The target is a band gap of 0.871 eV, with a tolerance of 0.060 eV. We compute candidates from 14 crystals that contain tellurium one after the other, using PBE in GPAW with local orbitals. We take the crystal structures as relaxed with PBEsol and do not relax them again. The mean atomic mass is already known for every candidate. The table lists it:

\begin{tabular}{lr}
\hline
candidate & mean atomic mass (u) \\
\hline
Pb2TeSe (R-3m) & 155.24 \\
Ge2Bi2Te3Se2 (Cm) & 122.66 \\
Cd2TeSe (Cm) & 107.85 \\
Cd2TeSe (P-4m2) & 107.85 \\
ZnBe2Cd3Te6 (P1) & 98.85 \\
Pb2TeS (P3m1) & 143.51 \\
Be2TeS (P-4m2) & 44.42 \\
SnTe2 (Fd-3m) & 124.64 \\
Ge2TeSe (R-3m) & 87.96 \\
SnPb3TeSe2S (Fmmm) & 132.24 \\
NaBiTe2 (R3m) & 121.79 \\
HfTe2 (Fd-3m) & 144.56 \\
BeCd2Te3 (Imm2) & 102.77 \\
SnPb3TeSe2S (Fmm2) & 132.24 \\
\hline
\end{tabular}

Among crystals that contain tellurium, a higher mean atomic mass has mostly gone together with a smaller band gap in earlier results, and the search makes use of this.

We start with BeCd2Te3. The calculation gives 1.321 eV. Too high. Next comes NaBiTe2, with a higher mean atomic mass of 121.79 u. We obtain 0.897 eV. The result lies within the tolerance. We take this crystal as the answer and end the search.